For MgCl2 (R-3m), we search for the biaxial strain in the (0001) plane that gives a minimum direct gap of 5.556 eV within 0.030 eV, calculating each setting with PBE+D3(BJ) in GPAW. Keep in mind that calculations are available only at -1.2, 0, +1.2 and +2.4 %, so the answer has to be one of these settings.

The calculation at +2.4 % comes out at 5.234 eV. A value that is too low at an extreme setting leaves only one direction open. Accordingly, +1.2 % was examined next, and it gave 5.402 eV. Drawing a straight line through the last two results, we expect the target at about +0.1 %. The nearest setting we can use is 0 %, and it gives 5.574 eV. This is within the tolerance, so the search stops here.